Target effective hole mass: a search among crystals of space group R3m

Among 13 crystals of space group R3m, we want one whose effective hole mass is 1.92 mₑ, within 0.07 mₑ. The effective hole mass is calculated for each candidate in turn, with PBE in Quantum ESPRESSO. For each candidate, the band gap from earlier calculations is listed below.

| candidate | band gap (eV) |
|---|---|
| KBrO3 | 3.84 |
| Si9Ge | 0.57 |
| Ga5As2P3 | 0.79 |
| Cs2HfI3Cl3 | 2.68 |
| Al5Ga2As5P2 | 1.13 |
| AlIn4P5 | 0.77 |
| Al3InP4 | 1.23 |
| Al4AsP3 | 1.35 |
| Zn3Cd2Se2S3 | 0.67 |
| Mg3Cd5SeS7 | 1.34 |
| ScInN2 | 1.20 |
| Na2ZrAlBO6 | 3.03 |
| KNaLi2I2Cl2 | 3.43 |

Earlier work on crystals of space group R3m gives a useful rule of thumb: larger band gap, mostly larger effective hole mass. That is what steers the next pick. Starting with Al5Ga2As5P2, we get an effective hole mass of 0.22 mₑ. Below target, so on to KBrO3, where the band gap is larger (3.84 eV). It gives 1.88 mₑ. This is the crystal we were looking for, so the search stops after two runs.